The task: among 14 crystals of space group P-4m2, find one whose elastic constant C11 is 116.92 GPa, within 10.00 GPa. We run MACE-MPA-0 in MACE 0.3.16 for one crystal at a time.

Here is the volume per atom of each candidate, as found in earlier calculations.

| candidate | volume per atom (Å³) |
|---|---|
| Mg3Cu8Pd | 14.146 |
| RbScFeN2 | 19.694 |
| Mn2NCl | 15.022 |
| AlBP2 | 15.765 |
| TlCuSe2 | 26.648 |
| TiIr2Mo5 | 15.196 |
| Fe2Ni3Pt3 | 13.221 |
| MnCo4Ni3 | 11.192 |
| MnCo3Ni3Pt | 11.802 |
| Zn2SeO | 17.104 |
| Mg2Co3Cu3C2 | 11.200 |
| Zr2AlBiTe2 | 23.901 |
| TiSi3C4 | 11.220 |
| MgHgS2 | 25.094 |

Earlier results give us a rule of thumb for crystals of space group P-4m2. When the volume per atom is larger, the elastic constant C11 is mostly lower. This guides which candidate we try.

1. We start with TiIr2Mo5. The result is 386.72 GPa.
2. Too high. The next candidate should have a larger volume per atom. We choose MgHgS2, whose volume per atom is 25.094 Å³, and get 83.12 GPa.
3. A linear estimate through the last two points gives a volume per atom of about 23.992 Å³. Among the remaining crystals, Zr2AlBiTe2 is nearest (23.901 Å³). We get 123.80 GPa.

The search is over after three runs: this crystal is the one we were looking for.